## Searching among crystals that contain fluorine for a given band gap

Which of 13 crystals that contain fluorine has a band gap of 2.04 eV, within 0.20 eV? The band gap is calculated with PBEsol in the unnamed plane-wave code, one candidate at a time.

The candidates and their known mean atomic masses are listed here.

| candidate | mean atomic mass (u) |
|---|---|
| Na2GaTlF6 (Fm-3m) | 43.4 |
| Rb3YF6 (Fm-3m) | 45.9 |
| MgMnF6 (R-3) | 24.2 |
| NaF (Immm) | 21.0 |
| CaZrF6 (Fm-3m) | 30.7 |
| RbTlF3 (Fm-3m) | 69.4 |
| TlF (NiAs type) | 111.7 |
| RbZnF3 (cubic perovskite) | 41.6 |
| Na2AgSbF6 (I4/m) | 39.0 |
| TlCdF3 (cubic perovskite) | 74.8 |
| YOF (P4/nmm) | 41.3 |
| Rb2LiAsF6 (Fm-3m) | 36.7 |
| H4NF (P6_3mc) | 6.2 |

Among crystals that contain fluorine, a higher mean atomic mass has mostly gone with a smaller band gap in earlier results. The choice of candidates follows this. Rb3YF6 is calculated first and gives a band gap of 5.83 eV. To bring the value down, a candidate with a higher mean atomic mass is taken: TlF, at 111.7 u. The result is 1.90 eV. The search is complete. This crystal is the one that was looked for.